The task is to find, among 11 crystals that contain cobalt, one whose elastic constant C33 equals 216.7 GPa within 8.0 GPa. Calculations with rigid-ion Morse in LAMMPS are done one candidate at a time. Each candidate's mean nearest-neighbour distance is available from earlier calculations. These values appear in the table that follows.

```
candidate      structure  mean nearest-neighbour distance (Å)
ZnCoO2              P3m1                                 1.97
ZrTiCo2O6             R3                                 1.99
Mn3Co2O5            R-3m                                 2.17
Ti2CoNiO6             R3                                 1.93
Mg5CoO6             P3m1                                 1.98
Ca6Ti2ZnCoO12        R32                                 2.06
MgCoO2              P3m1                                 1.98
Co2Ni3O5            R-3m                                 2.10
CoSnO3               R32                                 2.03
MgCo4O5              R3m                                 1.98
CoNi5O6            P-3m1                                 2.10
```

We draw on earlier results for crystals that contain cobalt. In these, a larger mean nearest-neighbour distance usually comes with a higher elastic constant C33. The search is guided accordingly. The search starts with Mn3Co2O5, which gives 255.9 GPa. The value is too high. A smaller mean nearest-neighbour distance is called for, so Co2Ni3O5 comes next (2.10 Å). The result is 328.8 GPa. Against expectation, Co2Ni3O5 moved away from the target. The mean nearest-neighbour distance is a useful guide, but not a complete one. We proceed. As the value is too high, ZrTiCo2O6 is calculated next, its mean nearest-neighbour distance being smaller at 1.99 Å. The result is 214.9 GPa. This is the crystal we were looking for.